## Which strain along [110] under uniaxial stress gives Al2SbAs (P4/mmm) the wanted volume per atom

To find the strain along [110] under uniaxial stress at which Al2SbAs (P4/mmm) has a volume per atom of 20.443 Å³ (within 0.030 Å³), I ran TM calculations in VASP. Calculations can only be done at -1.2, 0, +1.2 and +2.4 %.

The first run is at −1.2 % and gives 20.256 Å³. So far the value is too low. The next setting follows from the fact that stretching a crystal usually gives it more volume, which points to +1.2 %. Its result is 20.536 Å³. The straight line through the two most recent points crosses the target at about +0.4 %. Running at 0 %, the nearest option, gives 20.393 Å³. No available setting hits 20.443 Å³ within the tolerance. The target falls between 0 % and +1.2 %, and of these 0 % comes closest with 20.393 Å³. Linear interpolation between them puts the target at roughly +0.4 %.